The question is at which biaxial strain in the (100) plane the volume per atom of Zr5Te2Se2 (C2/m) reaches 22.15 Å³, within 0.05 Å³. I answered it with LDA calculations in VASP. The setup allows runs at -1, 0, +1 and +2 % and at no other settings.

Run one, at 0 %: 22.25 Å³.

The value so far is too high. Since stretching a crystal usually gives it more volume, the next run was -1 %, which gave 22.01 Å³.

No setting reaches the target of 22.15 Å³ within the tolerance. The target lies between the results for -1 % and 0 %, which are neighbouring settings, but neither result is close enough. The closest is 0 %, at 22.25 Å³. A straight line between the two results reaches 22.15 Å³ at about -0.4 %.